## Screening films with (11-20) faces that contain arsenic for a target ionisation energy

We search 12 films with (11-20) faces that contain arsenic for one with an ionisation energy of 5.34 eV. A deviation of up to 0.02 eV is accepted. Each candidate is calculated in turn with LDA in VASP 6.6.1. The geometries come from an earlier relaxation with r2SCAN, a separate method. The table below gives the band gap for each candidate. These values come from earlier calculations.

| candidate | crystal structure | film | band gap (eV) |
|---|---|---|---|
| GaInAs2(11-20) | R3m | 4.2 Å | 1.5 |
| MgBe2As2(11-20) | P-3m1 | 3.8 Å | 1.7 |
| CuGeAsSe(11-20) | R3m | 7.9 Å | 0.3 |
| Al4GaAsP4(11-20) | R3m | 3.9 Å | 2.1 |
| AlGa4As5(11-20) | R3m | 8.1 Å | 1.0 |
| GaAlAs2(11-20) | P3m1 | 16.0 Å | 1.1 |
| Al2GaAs3(11-20) | P3m1 | 4.0 Å | 1.8 |
| B3AsP2(11-20) | P3m1 | 9.8 Å | 0.3 |
| In3AsPN(11-20) | P3m1 | 7.9 Å | 0.6 |
| Al3BiSbAs(11-20) | P3m1 | 8.6 Å | 0.7 |
| Al4SbAsP2(11-20) | R3m | 10.1 Å | 0.4 |
| Ga2SbAs(11-20) | P3m1 | 8.3 Å | 1.0 |

Earlier results for films with (11-20) faces that contain arsenic show a pattern. Those with a larger band gap mostly have a higher ionisation energy. This guides our choice among them.

The first crystal tried is Ga2SbAs(11-20). The result is 5.14 eV.

Since the result is too low, the next candidate has a larger band gap. It is GaInAs2(11-20), whose band gap is 1.5 eV. The calculation gives 5.40 eV.

The value lies above the target. So the next candidate should have a smaller band gap. We take GaAlAs2(11-20), whose band gap is 1.1 eV. The result is 5.29 eV.

The search ends here without a match. The results so far, together with the rule that guided the search, place the wanted band gap between 1.1 eV and 1.5 eV. None of the untried candidates has a band gap in that range. The closest result was that of GaAlAs2(11-20), at 5.29 eV.